The question was which of 8 crystals of the CdI2 type that contain tungsten would reach a density of states near the Fermi level of 0.45 states/eV per atom, to within 0.02 states/eV per atom. To answer it, the density of states near the Fermi level was calculated for one candidate after another with PBE, using VASP.

Before the search began, the mean atomic mass of each candidate was known. It is given below.

```
candidate  mean atomic mass (u)
Nb2W                        123
Ta2W                        182
TaW2                        183
W2Mo                        155
Co2W                        101
TiW2                        139
WMo2                        125
NbW2                        154
```

Since earlier results for crystals of the CdI2 type that contain tungsten mostly paired a higher mean atomic mass with a lower density of states near the Fermi level, this was used to decide which candidate to try. The first calculation was for TiW2, and the result was 1.07 states/eV per atom. Because the result was too high, the search turned to a higher mean atomic mass. TaW2, with a mean atomic mass of 183 u, gave 0.45 states/eV per atom. This was the crystal that was being looked for, so the search ended.